The biaxial strain in the (001) plane is sought at which Na2GeO3 (Cmc2_1) has a band gap of 5.01 eV within 0.01 eV. Each run is an HSE06@PBE calculation in GPAW 26.7.0. The structures used here are those relaxed with r2SCAN. Runs can be performed at -3, -1.5, 0, +1.5 and +3 % and at no other setting.

Starting at 0 % gives 4.92 eV. This is too low, and one run does not show which way to go, so a second run follows at +3 %. It gives 4.78 eV. A straight line through the last two runs reaches the target at about -1.9 %. The nearest available setting, -1.5 %, gives 4.97 eV. The last two runs, joined by a straight line, reach the target at about -2.4 %. The run at -3 %, the nearest setting, yields 5.01 eV. The target 5.01 eV is met within the tolerance, which ends the search after four runs.